The band gap of crystals of space group I-4: selecting a candidate with a desired value

Among 9 crystals of space group I-4, a crystal is sought with a band gap of 6.769 eV, within a tolerance of 0.100 eV. The band gap of each candidate is calculated in turn with HSE06, using VASP 6.6.1. Prior to these calculations, all structures were relaxed with r2SCAN.

The mean atomic mass of each candidate, already known, is listed in the following table.

| candidate | mean atomic mass (u) |
|---|---|
| Zn2SiSnSb4 | 96 |
| Zn2SiSnBi4 | 139 |
| CuAgHgGeSe4 | 95 |
| Li2CuPS4 | 30 |
| BAsO4 | 25 |
| Zn2GeSnAs4 | 78 |
| ZnCdSn2As4 | 89 |
| Zn2SiSnAs4 | 72 |
| Cu2ZnSnSe4 | 78 |

In earlier results for crystals of space group I-4, the mean atomic mass and the band gap mostly move in opposite directions, those with a higher mean atomic mass having a smaller band gap. This serves as a guide to the choice.

The search begins with ZnCdSn2As4, whose band gap is calculated to be 0.450 eV.

To raise the result, the search moves to a lower mean atomic mass, selecting BAsO4 (25 u). The value obtained is 6.715 eV.

The result matches the target of 6.769 eV, so this crystal is the one sought.